## Finding the biaxial strain in the (001) plane at which NbCr2Si6 (C222) reaches a wanted density

At which biaxial strain in the (001) plane does the density of NbCr2Si6 (C222) reach 5.501 g/cm³, within 0.020 g/cm³? We answer this with PBEsol calculations in VASP. Runs can be performed at -2, -1, 0, +1 and +2 %, but not at any intermediate setting.

The first calculation, at 0 %, yields 5.327 g/cm³. So far the value is too low. We know that stretching a crystal usually lowers its density, so the search continues with -1 % and obtains 5.409 g/cm³. A straight line through the last two runs reaches the target at about -2.1 %. The nearest available setting, -2 %, gives 5.492 g/cm³. That result meets the target of 5.501 g/cm³ within the tolerance, and we stop after three runs.